Calculations with PW91 in SIESTA were used to determine at which thickness of a hydrogen-capped film with (110) faces the minimum direct gap of SiGe (zinc blende) came to 1.64 eV, within 0.05 eV. The crystal structures had been relaxed with PBE before these calculations were made. Runs were possible at 4, 6, 7.9 and 9.9 Å and at no intermediate or further settings.

Starting at 9.9 Å, the first result was 1.19 eV.

Since the first run was at the limit of the range and gave too low a value, every remaining candidate lay on one side of it. The following run used 6 Å and returned 1.64 eV. The result lay within the tolerance of the target, so the search for 1.64 eV was complete after two runs.